**Tuning the volume per atom of TaNbSi2 (R-3m) by pressure**

Goal: a volume per atom of 16.25 Å³ (within 0.08 Å³) for TaNbSi2 (R-3m), reached by changing the pressure. Calculations were done with PET-MAD-S 1.6 in UPET 0.3.1. Runs were only possible at 0, 5, 10 and 20 GPa.

A first run was made at 0 GPa and gave 16.73 Å³. Because pressure lowers the volume per atom and the last result was too high, the next setting followed directly: 10 GPa. Its run gave 15.80 Å³. Following a straight line through the last two points, the target should be reached near 5.2 GPa. We used 5 GPa, the nearest available setting, and obtained 16.23 Å³. This was close enough to 16.25 Å³, which ended the search after three runs.